Locating a prescribed maximum zone-centre phonon frequency without LO shift within crystals of space group Pm-3m

Among 12 crystals of space group Pm-3m, one with a maximum zone-centre phonon frequency without LO shift of 383.29 cm⁻¹, within 20.00 cm⁻¹, is wanted. Calculations with MACE-MPA-0 in MACE treat one candidate at a time.

The table below lists the mean nearest-neighbour distance of each candidate, as known from earlier calculations.

```
candidate    mean nearest-neighbour distance (Å)
CaNi3C                                     2.141
ScSi4Sn3                                   2.798
Ba3GeO4                                    2.711
TiIn3N4                                    2.315
CaZr8Pb7O24                                2.271
Sr3NiO4                                    2.513
Hf3CrN4                                    2.234
Pb3PN                                      2.686
Sr3SiO                                     2.732
LaRh3B                                     2.318
Ba3ZnO                                     2.980
VFe3N                                      2.025
```

Among crystals of space group Pm-3m, a larger mean nearest-neighbour distance has in earlier results mostly gone together with a lower maximum zone-centre phonon frequency without LO shift. The search draws on this tendency.

1. We begin with Ba3GeO4, which gives 246.89 cm⁻¹.
2. Too low a result points to a crystal with a smaller mean nearest-neighbour distance. The choice is LaRh3B, with 2.318 Å. It yields 412.66 cm⁻¹.
3. Too high a result points to a crystal with a larger mean nearest-neighbour distance. The choice is Sr3NiO4, with 2.513 Å. It yields 350.83 cm⁻¹.

After three runs, the search has not found the wanted crystal. The results and the guiding rule place its mean nearest-neighbour distance between 2.318 Å and 2.513 Å, with 383.29 cm⁻¹ as the aim. No untried candidate falls in this interval. The nearest value came from LaRh3B, with 412.66 cm⁻¹.